Finding the biaxial strain in the (0001) plane at which NiRuBi2 (P-3m1) reaches a given Fermi velocity

For NiRuBi2 (P-3m1), the biaxial strain in the (0001) plane was sought at which the Fermi velocity equalled 4.52 ×10⁵ m/s to within 0.02 ×10⁵ m/s. The runs used PBEsol in FLEUR. All structures used here had been relaxed beforehand with PBE. The set of settings at which runs could be made was restricted to -0.8, 0, +0.8 and +1.6 %.

Starting at 0 %, the calculated value was 4.84 ×10⁵ m/s.

As the value exceeded the target and one run could not show the direction, a second run was made at -0.8 %. It returned 4.95 ×10⁵ m/s.

The previous step moved away from the target, so the search turned to +0.8 %, on the other side. This gave 4.70 ×10⁵ m/s.

A straight line through the last two runs reached the target at about +1.95 %. The nearest setting available was +1.6 %, which gave 4.53 ×10⁵ m/s.

This was within the tolerance of the target, and the search ended after four runs.